For Al2Ga3InN6 (P-4m2), we seek the biaxial strain in the (001) plane that yields a mean nearest-neighbour distance of 1.978 Å to within 0.001 Å, by means of PBE calculations in the unnamed plane-wave code. The search is restricted to the discrete settings -1.5, 0, +1.5 and +3 %.

At 0 %, the first run returns 1.960 Å.

The result to date is too low. It is established that stretching a crystal usually moves its atoms apart, so the search continues with +3 %, for which a value of 1.979 Å is obtained. Agreement with 1.978 Å is thus achieved within the tolerance, concluding the search after two runs.